## A crystal with a wanted formation energy among crystals of three elements

We are given 15 crystals of three elements and need one with a formation energy of -2.816 eV/atom, to within 0.100 eV/atom. Candidates are calculated one by one using PBEsol in Quantum ESPRESSO 7.5. Before starting, we collect the mean nearest-neighbour distance of each candidate from earlier calculations in a table.

| candidate | mean nearest-neighbour distance (Å) |
|---|---|
| CdSiP2 (I-42d) | 2.32 |
| Hf3Nb2O10 (I4/mmm) | 2.16 |
| Al2SbAs (Pmn2_1) | 2.51 |
| In3P2N (P3m1) | 2.35 |
| HfAu7Pt (Imm2) | 2.79 |
| Ta3CN2 (Ama2) | 2.08 |
| SrSnP (P4/nmm) | 2.64 |
| HfTaN2 (P-3m1) | 2.24 |
| VInGe2 (R3m) | 2.57 |
| Al2HgTe4 (I-4) | 2.66 |
| ZrHf3N4 (Pm-3m) | 2.26 |
| GaIn2As3 (P3m1) | 2.54 |
| LaGaO3 (Pnma) | 2.06 |
| ScTaAl2 (Pmn2_1) | 2.63 |
| TiAlRu2 (P4/mmm) | 2.60 |

Since earlier results for crystals of three elements show that a larger mean nearest-neighbour distance mostly comes with a higher formation energy, the mean nearest-neighbour distance serves as a guide. A first calculation on Ta3CN2 returns -1.024 eV/atom. To bring the result down, the search picks a crystal with a smaller mean nearest-neighbour distance: LaGaO3 (2.06 Å). It gives -2.785 eV/atom. With this crystal the search ends after two runs.